In this example we ask at which biaxial strain in its plane the work function of NbS2 (single layer) reaches 6.205 eV, within 0.005 eV. We answer the question with calculations using PBEsol in GPAW. It should be kept in mind that runs are possible at 0, +1, +2 and +3 % and at no other settings.

A first calculation is made at +1 %. The result is 6.140 eV.

We are below the target, and from one result we cannot yet tell the direction. We therefore calculate at +2 % as well, with the result 6.174 eV.

If we draw a straight line through the last two runs, it meets the target at roughly +2.9 %. We therefore take the nearest available setting, +3 %, and obtain 6.205 eV.

Since this value is close enough to the target of 6.205 eV, the search is complete. It took three runs.